**Control of the strain along [100] under uniaxial stress to set the mean nearest-neighbour distance of KLaTi2O6 (Amm2)**

Objective: the strain along [100] under uniaxial stress at which KLaTi2O6 (Amm2) has a mean nearest-neighbour distance of 2.1303 Å, to within 0.0030 Å. Method: MACE-MPA-0 as implemented in MACE 0.3.16. Calculations are available only at the following settings: 0, +1, +2 and +3 %.

An initial run at 0 % gives 2.0764 Å. The current value is too low. Since stretching a crystal usually moves its atoms apart, the next run uses +2 % and gives 2.0904 Å. The target is not yet reached, though the direction is correct. At +3 % the result is 2.1297 Å. This agrees with the target within the tolerance. The search ends after three runs.

The runs, in chronological order, are summarized in the following table.

<table>
<tr><th>strain (%)</th><th>mean nearest-neighbour distance (Å)</th></tr>
<tr><td>0</td><td>2.0764</td></tr>
<tr><td>2</td><td>2.0904</td></tr>
<tr><td>3</td><td>2.1297</td></tr>
</table>